## Which biaxial strain in the (10-10) plane gives SiC (P6_3mc) the volume per atom I wanted

I searched for the biaxial strain in the (10-10) plane at which the volume per atom of SiC (P6_3mc) comes to 10.03 Å³, with a tolerance of 0.02 Å³, running Tersoff in LAMMPS. My runs are limited to -0.5, 0, +0.5 and +1 %, with nothing in between.

I started at 0 % and got 10.09 Å³.
The current value is too high. I went to −0.5 % because stretching a crystal usually gives it more volume, and that run returned 10.00 Å³.
Neither −0.5 % nor 0 % is within the tolerance, although 10.03 Å³ lies between their results and there is no setting in between. −0.5 % is the closest, giving 10.00 Å³. Linear interpolation gives about −0.33 % for the target.